# Finding a crystal with a wanted ionisation energy among films that contain oxygen

In this example, the question is which of 8 films that contain oxygen has an ionisation energy of 7.96 eV, within 0.10 eV. We calculate the ionisation energy for one candidate at a time, using vdW-DF-cx in SIESTA.

The table below collects the mean nearest-neighbour distance for all candidates, known from earlier calculations.

| candidate | crystal structure | film | mean nearest-neighbour distance (Å) |
|---|---|---|---|
| Ta2O5(010) | Cmmm | 6.5 Å | 1.9297 |
| TiO2(100) | C2/m | 5.9 Å | 1.8436 |
| SiGeO4(010) | Cmmm | 9.3 Å | 1.8179 |
| ZnO(001) | rock salt | 19.2 Å | 2.1317 |
| ZnWO4(010) | P2/c | 5.8 Å | 1.8605 |
| Al2CuAgO4(11-20) | P-6m2 | 5.8 Å | 1.8596 |
| GeO2(100) | P4_32_12 | 10.0 Å | 1.7866 |
| HfO2(100) | P4_2/nmc | 3.6 Å | 1.9868 |

For films that contain oxygen, earlier results show a common pattern: when the mean nearest-neighbour distance is larger, the ionisation energy is mostly lower. Let's use that to pick candidates.

Starting with HfO2(100), the calculation yields 6.09 eV.

This is too low, so a crystal with a smaller mean nearest-neighbour distance is taken next: TiO2(100), with 1.8436 Å. It gives 7.92 eV.

At 7.92 eV, TiO2(100) meets the target, and the search is complete after two runs.